The aim is to find, among 10 crystals of three elements, a crystal whose electronic permittivity is 3.19 within 0.30. We use LDA in Quantum ESPRESSO and calculate one candidate at a time.

The band gap of each candidate is known from previous calculations and is given in the table.

| candidate | band gap (eV) |
|---|---|
| Zn2SeS (P-4m2) | 1.571 |
| BaCd3F8 (Pm-3m) | 3.243 |
| HfPtGe (half-Heusler) | 1.196 |
| ScInN2 (Pmmn) | 1.686 |
| SrZrO3 (cubic perovskite) | 3.322 |
| MgBe2As2 (P-3m1) | 0.266 |
| Si2N2O (Cmc2_1) | 5.008 |
| SnPbO3 (P4mm) | 1.423 |
| LaAlO3 (R-3c) | 3.912 |
| NaICl2 (R-3m) | 1.934 |

Among crystals of three elements, a larger band gap has in earlier results mostly gone with a lower electronic permittivity, and we use this to pick the next candidate.

1. We start with ScInN2, which gives 9.09.
2. This is too high, so we go to a crystal with a larger band gap: LaAlO3, whose band gap is 3.912 eV. It gives 4.74.
3. A straight line through the last two points reaches the target at a band gap near 4.705 eV. The best match left is Si2N2O, with a band gap of 5.008 eV, which gives 3.37.

So this is the crystal that matches the target of 3.19, and the search ends.